**Finding the right pressure for a chosen lattice parameter a in WMoO6 (P4/nmm)**

Calculations with r2SCAN, run in VASP 6.6.1, are used here to find the pressure that brings the lattice parameter a of WMoO6 (P4/nmm) to 5.262 Å within 0.003 Å. Runs are possible at 0, 2.5, 5 and 10 GPa, and at no other settings.

Starting at 0 GPa, the calculation gives 5.293 Å.

The result so far is too high, and physics points the way: pressure usually shortens the lattice parameters. Moving accordingly to 5 GPa gives 5.263 Å.

This lands close enough to the target of 5.262 Å, and the search stops there.